# Progress on finding a wanted volume per atom among crystals that contain nickel

Which of 13 crystals that contain nickel has a volume per atom of 8.9 Å³, within 0.3 Å³? We calculate the volume per atom one candidate at a time with PBE+U in VASP.

Below, we list the mean atomic mass of each candidate, available before the search.

| candidate | structure | mean atomic mass (u) |
|---|---|---|
| LaCo4Ni3O12 | Im-3 | 37 |
| Li4NbNi3O8 | R-3m | 27 |
| Li2NiOF2 | P4/nmm | 21 |
| Ca4Ni9O17 | C2 | 32 |
| KV2NiO7 | P2/c | 28 |
| NiSO3F | P2_1/c | 26 |
| La8MnNi3O17 | C2 | 56 |
| Ca2Mn2Ni5F18 | P-1 | 31 |
| LaGdCo4Ni6 | Pmmm | 74 |
| CsNaNiO2 | C2/m | 49 |
| LiNiSbO4 | Imma | 36 |
| Ni3Ag2Pb2O6 | P-31m | 69 |
| Rb2ZrNi3F12 | R-3m | 37 |

For crystals that contain nickel, earlier results show that the volume per atom mostly rises with the mean atomic mass, with a higher mean atomic mass giving a larger volume per atom. This steers the search.

Our first calculation, for Ca2Mn2Ni5F18, yields a volume per atom of 12.6 Å³. The result is too high, so we move to a crystal with a lower mean atomic mass: Li2NiOF2, with 21 u. It gives 8.8 Å³. This is the crystal in question, and the search ends after two runs.